For SiC7 (P-43m), we searched for the biaxial strain in the (001) plane at which the volume per atom equals 7.02 Å³ to within 0.02 Å³, using PBE as implemented in VASP. Only the settings -1, 0, +1 and +2 % are accessible in these calculations.

The first run, at 0 %, gives 6.92 Å³.

Our value is too low. We know that stretching a crystal usually gives it more volume, so the next setting to try is +1 %, and it yields 7.03 Å³.

This value is close enough to the target of 7.02 Å³, and no further runs are needed.